Which of these 15 crystals of space group Cm that contain sulfur has a Young's modulus of 47.71 GPa, within 1.00 GPa? We calculate the Young's modulus one candidate at a time with PET-OMat-S+D3(BJ) in UPET.

From previous calculations we know the formation energy for every candidate. Here they are:

```
candidate    formation energy (eV/atom)
Na4Se5S                          -0.694
Bi6Te4Se3S2                      -0.330
HfSeS                            -1.520
Ga5InSe4S2                       -0.586
Hf3Se5S                          -1.401
Al4Se3S                          -0.712
Cd4TeSeS2                        -0.544
Sn5Se7S3                         -0.423
Sb4Te3S3                         -0.203
TiSn3SeS7                        -0.685
ZrHfSe3S                         -1.428
Bi2Sb2Te3S3                      -0.261
MgCd5SeS5                        -0.790
Zr2Hf3SeS9                       -1.655
Sc2Bi2Te3S3                      -0.918
```

Previous calculations on crystals of space group Cm that contain sulfur show a pattern: where the formation energy is higher, the Young's modulus is mostly lower. This steers our choice.

1. First up is Bi6Te4Se3S2, with a Young's modulus of 43.38 GPa.
2. That is too low, so we moved to a crystal with a lower formation energy: Sn5Se7S3, at -0.423 eV/atom. It gives 47.50 GPa.

This crystal meets the target of 47.71 GPa, which completes the search.